The aim is to identify, among 12 crystals that contain oxygen, a crystal whose density is 5.117 g/cm³ within 0.100 g/cm³. Candidates are calculated sequentially with PBEsol+D3, using SIESTA 5.4.2. For each candidate, the mean atomic mass is known in advance. The values are as follows.

| candidate | mean atomic mass (u) |
|---|---|
| K2BiSbO6 (R3) | 50 |
| Zn2In2O5 (P6_3/mmc) | 49 |
| SiGeO4 (Cmmm) | 27 |
| Na2O (Pn-3m) | 21 |
| ZnCdSn2O6 (R3) | 51 |
| Mg4SeO3 (Pm-3m) | 28 |
| MgO (rock salt) | 20 |
| In2Ge2O7 (C2/m) | 44 |
| LiBiO3 (R-3c) | 53 |
| Zn4S3O (P-43m) | 47 |
| NaAg3C2O6 (P-3m1) | 39 |
| K2Ag2SiGeO6 (C2) | 41 |

Earlier results for crystals that contain oxygen show that those with a higher mean atomic mass mostly have a higher density. This guides the choice of candidates.

1. The first candidate is LiBiO3, with a calculated density of 7.208 g/cm³.
2. With the value too high, the next choice is NaAg3C2O6, whose mean atomic mass of 39 u is lower. The calculation gives 5.125 g/cm³.

The value is within the tolerance of the target, so this is the crystal that was looked for, and two runs were needed.